The lattice parameter b of Si5Ge2 (Cm) is to be brought to 3.872 Å, with a tolerance of 0.002 Å, by varying the pressure. All values are obtained from Tersoff calculations in LAMMPS. Calculations can be carried out at the following settings only: 0, 1, 2 and 3 GPa.

At 0 GPa, the calculation yields 3.887 Å. It is known that pressure usually shortens the lattice parameters. With the current value too high, the setting is therefore moved to 2 GPa, and 3.860 Å is obtained.

A straight line through the last two runs reaches the target at about 1.1 GPa. The nearest available setting is 1 GPa, which gives 3.873 Å. This meets the target: at 1 GPa, the value is 3.873 Å.